Question for this entry: which of the 12 crystals of four elements reaches a formation energy of -0.5553 eV/atom (within 0.0900 eV/atom)? Each candidate gets its own r2SCAN calculation in VASP 6.6.1. Here is the mean nearest-neighbour distance of each candidate, as known from earlier work:

| candidate | structure | mean nearest-neighbour distance (Å) |
|---|---|---|
| CdAg2SiTe4 | Ama2 | 2.650 |
| Ba2ZrTiO6 | P4/mmm | 2.187 |
| ZnCd2HgTe4 | P3m1 | 2.771 |
| Zr2HfW3N6 | P3 | 2.098 |
| Mg3Sb2As2P2 | P-42m | 2.667 |
| MgZn7Se2S6 | P3m1 | 2.353 |
| CoPdBiAs | Pmm2 | 2.524 |
| Y2Sc5InN8 | Pm | 2.279 |
| Ba2HgGeO5 | Pmm2 | 2.122 |
| Si2GeSnO8 | C2 | 1.660 |
| HfTiW2Mo2 | Imm2 | 2.794 |
| Ti4Co7Si3Ge3 | R3m | 2.379 |

For crystals of four elements, earlier results suggest that when the mean nearest-neighbour distance is larger, the formation energy is mostly higher as well. That guides my next pick.

First run: HfTiW2Mo2, with a formation energy of -0.0728 eV/atom.

That is too high, so next is a crystal with a smaller mean nearest-neighbour distance: CdAg2SiTe4, at 2.650 Å. It gives -0.1163 eV/atom.

The result is above the target, so I picked Ti4Co7Si3Ge3, with a smaller mean nearest-neighbour distance of 2.379 Å. Result: -0.5689 eV/atom.

This is within tolerance, so the search ends here after three runs.